The task: find one of 14 crystals with the antifluorite structure whose density is 5.692 g/cm³, within 0.300 g/cm³. We calculate candidates one by one with PBE in VASP 6.6.1. For all candidates the mean atomic mass is known in advance. Here it is:

| candidate | mean atomic mass (u) |
|---|---|
| Hg2P | 144.1 |
| Co2Ir | 103.4 |
| K2F | 32.4 |
| B2Te | 49.7 |
| Cd2Se | 101.3 |
| Cd2P | 85.3 |
| Ge2Sn | 88.0 |
| Sn2C | 83.1 |
| Rb2In | 95.3 |
| Li2F | 11.0 |
| Sr2V | 75.4 |
| Nb2B | 65.5 |
| K2Hf | 85.6 |
| Ti2In | 70.2 |

We draw on earlier results for crystals with the antifluorite structure. In these, a higher mean atomic mass mostly means a higher density. That steers the choice.

1. Cd2Se goes first. It gives 6.070 g/cm³.
2. We need a lower value, so we move to a lower mean atomic mass. Ge2Sn has 88.0 u and gives 5.592 g/cm³.

This crystal meets the target. No further calculation is needed.